Here the question is which of 13 crystals that contain niobium reaches a bulk modulus of 262 GPa within 7 GPa, answered by calculating one candidate at a time with PET-OMAD-S in UPET.

Each candidate's formation energy has been obtained in earlier calculations. The values are summarised in the following table.

| candidate | formation energy (eV/atom) |
|---|---|
| TaNbN (Cm) | -1.083 |
| Zr4HfTi2NbSi8 (Pm) | -0.916 |
| Ti3Ta2Nb2N7 (R3m) | -1.499 |
| Nb6AlP (Pm-3) | -0.325 |
| Ta3NbN4 (C2) | -1.294 |
| Hf3Nb2CN4 (R-3m) | -1.546 |
| TaNbSb2 (P1) | -0.126 |
| Ta3Nb3P4N2 (C2) | -0.900 |
| NbMo3 (Fm-3m) | -0.078 |
| HfNbAl6 (Cmmm) | -0.393 |
| Nb2As3P (Cm) | -0.619 |
| Nb2WCN2 (P3m1) | -0.900 |
| Ta3Nb3Ge2 (R32) | -0.280 |

Since, for crystals that contain niobium, a higher formation energy has mostly been found together with a lower bulk modulus, this trend served as a guide for the choice.

The first candidate is NbMo3, with a calculated bulk modulus of 234 GPa. Since the value falls short, a candidate with a lower formation energy comes next. That is Ta3Nb3Ge2 (-0.280 eV/atom), which gives 170 GPa. With Ta3Nb3Ge2, the result departs from the target instead of approaching it, so the formation energy cannot be the only factor. Since the value is below the target, the next choice is Zr4HfTi2NbSi8, whose formation energy is lower at -0.916 eV/atom. The result is 144 GPa. Contrary to the rule of thumb, the value for Zr4HfTi2NbSi8 lies further from the target, which indicates that the formation energy alone does not decide the outcome. Since the value is below the target, the next choice is Hf3Nb2CN4, whose formation energy is lower at -1.546 eV/atom. The result is 259 GPa. This matches 262 GPa within the tolerance, and the search ends with this crystal.